### Tuning the band gap of CaF2 (fluorite) by biaxial strain in the (001) plane

Calculations with PBE+D3(BJ) in CP2K 2026.2 are used to find a suitable biaxial strain in the (001) plane for CaF2 (fluorite). The target is a band gap of 7.21 eV. The tolerance is 0.01 eV. Runs are possible only at the following settings: -3, -2, -1 and 0 %.

At 0 %, the first run gives 7.16 eV. The first run used the setting at one end of the range, and its value is too low. Only settings on one side of it remain. The next run uses -2 %. It gives 7.26 eV. The last two results define a straight line. This line meets the target at about -1.0 %. The next run uses the nearest setting, -1 %, and gives 7.22 eV. The target of 7.21 eV is reached within the tolerance. The search stops after three runs.